## Which biaxial strain in its plane brings Ga5InTe6 (single layer) to the wanted electron affinity

At which biaxial strain in its plane does Ga5InTe6 (single layer) reach an electron affinity of 3.44 eV, within 0.02 eV? I worked this out with LDA calculations in GPAW. The crystal structures were relaxed with r2SCAN before these calculations. For the setting itself, the options are limited to -2.4, -1.2, 0, +1.2 and +2.4 %.

Starting at 0 %, the calculation gave 3.58 eV.

Too high, but with only one run I couldn't tell which way to move. A second run at -2.4 % gave 3.44 eV. That was close enough, so the search ended after two runs.